Finding the right biaxial strain in the (100) plane for a chosen mean nearest-neighbour distance in NiB (Cmcm)

The goal is a mean nearest-neighbour distance of 1.86 Å for NiB (Cmcm), give or take 0.01 Å. The question is what biaxial strain in the (100) plane gets there. We use r2SCAN calculations in the unnamed plane-wave code to find out. Runs were possible at a fixed set of settings only. These were -3.6, -2.4, -1.2 and 0 %.

A first calculation at 0 % gives 1.93 Å. It is known that stretching a crystal usually moves its atoms apart. With the value too high, the search turns to −2.4 %. The result there is 1.89 Å. Draw a straight line through the last two points. It reaches the target near −4.2 %. At −3.6 %, the nearest option, the result is 1.86 Å. That meets the target of 1.86 Å, so the search is over.

Below is a list of every run, from first to last.

| strain (%) | mean nearest-neighbour distance (Å) |
|---|---|
| 0 | 1.93 |
| −2.4 | 1.89 |
| −3.6 | 1.86 |